We want the share of Si replaced by B that brings the maximum gap near the Fermi level of CdSiP2 (I-42d) to 1.507 eV, with a tolerance of 0.010 eV. To find it, we run calculations with N12 in VASP at several settings. The atomic positions and cell shapes were taken from a relaxation with r2SCAN. The available settings are limited to 0, 6.25, 10 and 25 %.

Run one is at 10 % and yields 1.472 eV. We are below the target and need a second point to find the direction. At 6.25 %, the result is 1.507 eV. The result falls within the tolerance, so the search is finished after two runs.